This section asks what biaxial strain in the (001) plane brings the volume per atom of WMoO6 (P4mm) to 14.321 Å³. A tolerance of 0.020 Å³ applies, and the calculations use PBEsol in VASP. No settings other than 0, +0.75, +1.5 and +2.25 % can be run.

The first setting tried is 0 %. It gives 13.938 Å³. So far the value is too low. The relevant fact is that stretching a crystal usually gives it more volume. Accordingly, +0.75 % is tried next. Its result is 14.056 Å³. Fitting a straight line through the last two runs suggests about +2.43 %. At +2.25 %, the nearest available setting, the value is 14.323 Å³. This lies within the tolerance of the target, and the search ends.